The biaxial strain in the (001) plane required for SrSnO3 (Imma) to have an in-plane stress of -1.9 GPa, within a tolerance of 0.4 GPa, is found through a series of PBE calculations in VASP. Runs can be carried out at -1.5, -0.75, +0.75 and +1.5 %, and at no other setting.

At -1.5 %, the initial run gives -4.0 GPa. It is known that more stretching needs more tensile stress. As the result so far is too low, the search moves to -0.75 %, where the value is -1.9 GPa. This is within the tolerance, and the search ends after two runs.